Adjustment of the effective electron mass of NaS (P6_3/mmc) by biaxial strain in the (11-20) plane

The aim is to determine the biaxial strain in the (11-20) plane for which NaS (P6_3/mmc) attains an effective electron mass of 0.64 mₑ, within a tolerance of 0.01 mₑ. The calculations are carried out in GPAW 26.7.0 with SCAN. The calculations start from structures that had already been relaxed at the PBEsol level. Calculations are available only at the following settings: -3, -1.5, 0, +1.5 and +3 %.

Starting at 0 %, the value obtained is 0.56 mₑ. The value is too low, and one run alone does not indicate how the setting should change. A second calculation at +1.5 % yields 0.52 mₑ.

A straight line through the last two runs reaches the target at about -3.0 %. The nearest available setting is -3 %, which gives 0.67 mₑ. The straight line defined by the last two runs meets the target at approximately -2.1 %. The next run is therefore made at -1.5 %, the nearest available setting, giving 0.60 mₑ. No available setting meets the tolerance. The target of 0.64 mₑ lies between the results for the neighbouring settings -3 % and -1.5 %, but neither is close enough. The closer of the two is -3 %, with 0.67 mₑ. Linear interpolation between the two results reaches the target at about -2.4 %.